### Screening oxygen vacancies for defect formation energy

Which of 10 oxygen vacancies has a defect formation energy of 4.31 eV, within 0.09 eV? Candidates are calculated one after another with LDA in Quantum ESPRESSO 7.5. Earlier calculations give the maximum shift of a host atom of each candidate, as listed below.

| candidate | crystal structure | defect | max. shift of a host atom (Å) |
|---|---|---|---|
| Zr2SiGeO8 | I-4 | O vacancy (next to 1 Si), cell of 23 atoms | 0.2 |
| GeO2 | P4_2/mnm | O vacancy, cell of 23 atoms | 0.1 |
| La2Si3O9 | P6_3/m | O vacancy (2-fold site), cell of 27 atoms | 0.3 |
| ZrHfO4 | Pc | O vacancy (site 2 of 4), cell of 23 atoms | 0.1 |
| HfO2 | P4_2/nmc | O vacancy, cell of 23 atoms | 0.1 |
| VO2 | P4_2/mnm | O vacancy, cell of 23 atoms | 0.4 |
| ScZnInO4 | R3m | O vacancy (next to 1 Sc and 3 Zn), cell of 27 atoms | 0.2 |
| ScNbPb2O6 | Amm2 | O vacancy (next to 1 Nb), cell of 29 atoms | 0.7 |
| Ga3InGeO8 | Cm | O vacancy (site 2 of 8), cell of 25 atoms | 0.2 |
| ZrHf3O8 | P-4m2 | O vacancy (site 2 of 4), cell of 47 atoms | 0.1 |

Among oxygen vacancies, a larger maximum shift of a host atom has mostly gone with a lower defect formation energy in earlier results, and the search uses this to choose.

Starting with the O vacancy in ScZnInO4 gives 5.13 eV.

With the result too high, the O vacancy in VO2 is chosen for its larger maximum shift of a host atom of 0.4 Å. It returns 4.32 eV.

With this result, the crystal sought has been found, and the search stops after two runs.